At what shear strain between [110] and [001] does the minimum direct gap of SiGe (zinc blende) reach 1.78 eV, to within 0.02 eV? We answer this with calculations using r2SCAN in GPAW 26.7.0. Calculations can only be run at the following settings: 0, +1.12, +2.25 and +3.38 %.

We start at 0 %, which gives 2.08 eV.

At the extreme setting the value is too high. With no setting further out to try, the search has to continue on the opposite side, and +2.25 % is the next candidate. Its result is 1.90 eV.

From a straight line through the two most recent points, the target lies near +3.7 %. At +3.38 %, the nearest available setting, the result is 1.77 eV.

The target of 1.78 eV is met within the tolerance, and the search ends here.